# Finding the strain along [0001] under uniaxial stress that gives AlGaIn2O6 (R3) a chosen minimum direct gap

The aim is a minimum direct gap of 1.86 eV for AlGaIn2O6 (R3), within 0.01 eV, and the setting to vary is the strain along [0001] under uniaxial stress. Each run is an LDA calculation in SIESTA. The geometries used here come from an earlier relaxation with PBE, which is a different method. I can only run the calculation at 0, +0.75, +1.5 and +2.25 %, so I will restrict the search to these settings.

I begin at 0 %, which gives 1.96 eV. My first run used a setting at one end of the range, and the value came out too high. That leaves settings on one side only, so I try +1.5 % next, which gives 1.86 eV. This is near enough to 1.86 eV, and the search is finished.